For 13 crystals that contain iron, the question is which one has a net spin moment per atom of 0.954 μB, give or take 0.050 μB. The net spin moment per atom of each candidate is calculated in turn with r2SCAN+rVV10 in VASP. These calculations start from structures that had already been relaxed with PBEsol. The table below lists the density of states near the Fermi level of each candidate, taken from earlier calculations.

| candidate | DOS within 0.2 eV of the Fermi level (states/eV per atom) |
|---|---|
| Fe2NiPt (Pmmm) | 0.580 |
| Fe2PdPt (Pmmm) | 0.592 |
| MnFe6Pt (P4/mmm) | 0.638 |
| LuFe2 (cubic Laves) | 0.991 |
| ScFeO3 (R3c) | 0.336 |
| NbMn2FeO6 (R3) | 0.341 |
| MnFeCo3Ni3 (P-4m2) | 0.734 |
| ZnFeTe2 (R3m) | 0.441 |
| TiFePd6 (P4/mmm) | 0.420 |
| FeNiB2 (Imma) | 0.340 |
| FePt (R-3m) | 0.708 |
| Fe2CoNi5 (P4/mmm) | 0.378 |
| ZrFe2 (cubic Laves) | 0.535 |

Guided by earlier results for crystals that contain iron, the search assumes that a higher density of states near the Fermi level mostly means a larger net spin moment per atom.

A first calculation for LuFe2 yields a net spin moment per atom of 1.184 μB. Since the value is above the target, a candidate with a lower density of states near the Fermi level is chosen: MnFeCo3Ni3, at 0.734 states/eV per atom. Its result is 1.657 μB. Contrary to the rule of thumb, MnFeCo3Ni3 took the value further from the target. Clearly density of states near the Fermi level does not decide everything, and the search continues. Since the value is above the target, a candidate with a lower density of states near the Fermi level is chosen: ZrFe2, at 0.535 states/eV per atom. Its result is 1.127 μB. Following a straight line through the previous two results, a density of states near the Fermi level of about 0.470 states/eV per atom should hit the target. The candidate nearest to that is ZnFeTe2 (0.441 states/eV per atom), giving 0.968 μB. The target of 0.954 μB is met by ZnFeTe2, at 0.968 μB, and the search ends after four runs.